Calculations with PBE, run in GPAW 26.7.0, are used to locate the biaxial strain in the (0001) plane at which the volume per atom of HfV2SiC2 (P3m1) comes to 11.874 Å³, with a tolerance of 0.020 Å³. Calculations are available at -3.6, -2.4, -1.2 and 0 % and at no other settings.

A first calculation is made at 0 % and returns 12.180 Å³. The value so far is too high. Since stretching a crystal usually gives it more volume, the next setting is −1.2 %, which gives 12.033 Å³. According to a straight line through the two most recent results, the target lies at about −2.5 %. Since the nearest setting available is −2.4 %, the next run is made there and gives 11.882 Å³. Since this falls within the tolerance, the search is complete.